## FeCo9 (Amm2): lattice parameter a against pressure

Target: a lattice parameter a of 4.033 Å for FeCo9 (Amm2), within 0.004 Å. The pressure is varied in PBE runs with the unnamed plane-wave code. The only available settings are 0, 1.5, 3 and 6 GPa.

At 0 GPa, the first run gives 4.061 Å. The value so far is too high. Since pressure usually shortens the lattice parameters, the next run uses 3 GPa, which gives 4.041 Å. Moving further in the same direction, to 6 GPa, gives 4.023 Å. No setting meets the target 4.033 Å. The neighbouring settings 3 GPa and 6 GPa bracket it without either result falling within tolerance, and 3 GPa comes closest with 4.041 Å. Linear interpolation between them puts the target near 4.3 GPa.